The task is to find a crystal with a formation energy of −0.3715 eV/atom, within 0.0200 eV/atom, among 13 crystals that contain gallium. Each candidate is calculated separately with PBEsol in the unnamed plane-wave code. For each candidate, the mean atomic mass is known in advance, as listed below.

| candidate | mean atomic mass (u) |
|---|---|
| Al3Ga2InSb6 (P3m1) | 88.8 |
| AlGa7As8 (Pm) | 69.7 |
| ZnGaAuSe3 (Cm) | 94.8 |
| Ga7Sb3As4 (R3m) | 82.4 |
| Al2GaIn2P5 (R3m) | 50.8 |
| AlGa3As2P2 (R3m) | 56.0 |
| AlGaAg2S4 (Aem2) | 55.1 |
| GaAg2BTe2Se2 (C2) | 88.7 |
| GaIn3Te2S4 (Cm) | 79.8 |
| Ga6As5N (P31m) | 67.2 |
| YGa6InN8 (C2/m) | 45.9 |
| Sc4AlGaN6 (C2/m) | 30.0 |
| GaTe (I4/mcm) | 98.7 |

In earlier results for crystals that contain gallium, the mean atomic mass and the formation energy mostly rise together, so a higher mean atomic mass points to a higher formation energy. This rule informs the choice.

The search starts with Ga7Sb3As4. The result is −0.1985 eV/atom. The value lies above the target. A lower mean atomic mass is called for, and AlGa7As8, at 69.7 u, gives −0.3206 eV/atom. The straight line through the previous two results points to a mean atomic mass of about 64.4 u. The nearest candidate left is Ga6As5N, whose mean atomic mass is 67.2 u. The result is −0.2751 eV/atom. The result for Ga6As5N moved away from the target, against the rule of thumb. The mean atomic mass is evidently not all that counts. The search continues. Since the value is too high, the next candidate should have a lower mean atomic mass. For AlGa3As2P2 (56.0 u), the result is −0.3848 eV/atom. This lies within the tolerance. This crystal is the one that was sought.